**Matching a required density of TiB2 (P6/mmm) through the share of Ti replaced by Zr**

The question was at which share of Ti replaced by Zr TiB2 (P6/mmm) would have a density of 5.7 g/cm³, to within 0.1 g/cm³. Calculations with PBEsol in VASP 6.6.1 were used to answer it. Calculations could be done only for the settings 0, 33.3, 66.7 and 100 %, and no values between or beyond these were available.

The search began at 100 %, with a result of 6.2 g/cm³. Since the first run had been at the end of the available settings and its value was too high, the remaining candidates all lay on one side. Running 66.7 % next gave 5.7 g/cm³. As this was close enough to 5.7 g/cm³, the search was finished.